## Ti3Ta4C7 (Cm): the biaxial strain in the (001) plane required for a prescribed density

The aim was to find the biaxial strain in the (001) plane that brings the density of Ti3Ta4C7 (Cm) to 10.77 g/cm³, within a tolerance of 0.02 g/cm³, on the basis of SevenNet-0 calculations carried out in SevenNet. Runs can be carried out only at -3, -2, -1 and 0 %, with no intermediate settings.

A first calculation at -2 % gives a value of 10.66 g/cm³.

With the current value too low, the choice of the next setting follows from the fact that stretching a crystal usually lowers its density. Accordingly, -3 % is calculated next and yields 10.78 g/cm³. The value is within the tolerance, which ends the search.